# Search of crystals of the NiAs type for a crystal of given lattice parameter a

This brief looks among 10 crystals of the NiAs type for one with a lattice parameter a of 4.0099 Å, with a tolerance of 0.0400 Å. Runs use PBE in VASP, one candidate at a time.

Known values of the mean atomic mass for the candidates:

| candidate | mean atomic mass (u) |
|---|---|
| PdBi | 157.7 |
| PtTe | 161.3 |
| WP | 107.4 |
| FePd | 81.1 |
| ZnAu | 131.2 |
| ZrTe | 109.4 |
| BAs | 42.9 |
| TiSi | 38.0 |
| TiGe | 60.2 |
| MgSe | 51.6 |

Guide for the choice: in earlier results for crystals of the NiAs type, crystals with a higher mean atomic mass have mostly had a larger lattice parameter a.

1. First, PtTe: 4.2780 Å.
2. That is too high, so I turn to a crystal with a lower mean atomic mass: ZnAu, at 131.2 u. It gives 4.0293 Å.

It matches the target of 4.0099 Å, and I stop after two runs.